### Finding a crystal with a given density among crystals that contain oxygen

We searched 12 crystals that contain oxygen for one with a density of 5.969 g/cm³, within 0.200 g/cm³. Each candidate was calculated in turn with SevenNet-0+D3(BJ) in SevenNet.

For each candidate, the table gives the known mean atomic mass.

| candidate | mean atomic mass (u) |
|---|---|
| TaNb5O15 (P1) | 42.16 |
| Y2Cu3BiO6 (C2/m) | 56.12 |
| Mg2SiO4 (Pnma) | 20.10 |
| BaSr3Zr4O12 (Im-3m) | 47.85 |
| LuScAl2O6 (P2_1/c) | 36.99 |
| Sr4ZrSn3O12 (P4/m) | 49.49 |
| Ba2TiPbO6 (Fm-3m) | 62.57 |
| ZnP2O6 (C2/c) | 24.81 |
| AlInSi2O7 (C2/m) | 28.18 |
| Ba2ZrPbO6 (P4/mmm) | 66.91 |
| In2BrClO2 (Pmm2) | 62.83 |
| TiSiCO6 (P2) | 20.44 |

Among crystals that contain oxygen, a higher mean atomic mass mostly goes with a higher density, according to earlier results. This trend guided the search. The first candidate is Mg2SiO4. Its density is 3.211 g/cm³. The value is too low. The next candidate, Sr4ZrSn3O12, has a higher mean atomic mass of 49.49 u and gives 6.016 g/cm³. The result lies within the tolerance. This crystal is the one sought for a target of 5.969 g/cm³, found after two runs.